Finding the thickness of a film with (110) faces that gives GaAs (zinc blende) a chosen surface energy

We seek the thickness of a film with (110) faces at which GaAs (zinc blende) has a surface energy of 0.557 J/m², to within 0.007 J/m², and we use PBEsol in Quantum ESPRESSO to find it. We can run the calculation only at 4, 8, 12.1 and 16.1 Å.

A first calculation at 16.1 Å returns 0.690 J/m². An extreme setting starts the search, and its result exceeds the target. This leaves candidates on one side only. Among them, 8 Å comes next and gives 0.679 J/m². The last step goes the right way but not far enough, so we move on to 4 Å. It gives 0.559 J/m². The result is close enough to the target of 0.557 J/m², so no further run is needed.